For CdO (rock salt), the share of Cd replaced by Mg giving a volume per atom of 10.50 Å³ within 0.20 Å³ is sought through r2SCAN calculations in VASP 6.6.1. We considered exclusively the values 0, 25, 50, 75 and 100 %.

The first run, at 25 %, gives 12.47 Å³. Above target after one run, the search continues at 0 %, with a result of 13.18 Å³. A straight line through the last two runs reaches the target near 94 %. The nearest available setting, 100 %, gives 9.23 Å³. From a straight line through the two latest results, the target lies near 68 %. We use 75 %, the closest setting, and obtain 10.60 Å³. After four runs, 75 % is found to give 10.60 Å³, which meets the target of 10.50 Å³.